Search among crystals that contain gallium for a given volume per atom

Which of 8 crystals that contain gallium has a volume per atom of 30.341 Å³, within 0.600 Å³? We calculate the volume per atom for one candidate at a time with PBE in GPAW 26.7.0.

The table lists the mean atomic mass of each candidate. These values are already known.

```
candidate      structure  mean atomic mass (u)
GaSi           rock salt                  48.9
Al2Ga2InAs5         Imm2                  68.3
Ga4AsP3            P-43m                  55.8
GaSb            wurtzite                  95.7
GaFe6Sn            P-6m2                  65.4
ScAlGaN3            P3m1                  30.6
GaGe         zinc blende                  71.2
GaInSbP             Pmm2                  84.3
```

Earlier results for crystals that contain gallium show that those with a higher mean atomic mass mostly have a larger volume per atom. This guides the choice.

The first candidate is Al2Ga2InAs5. Its volume per atom comes out as 24.812 Å³.

The result is below the target. Next is GaInSbP, whose mean atomic mass is higher, at 84.3 u. It gives 28.105 Å³.

Linear estimate: a mean atomic mass of about 95.2 u. Nearest remaining candidate: GaSb (95.7 u). Result: 29.959 Å³.

The search is complete. This is the crystal it was looking for.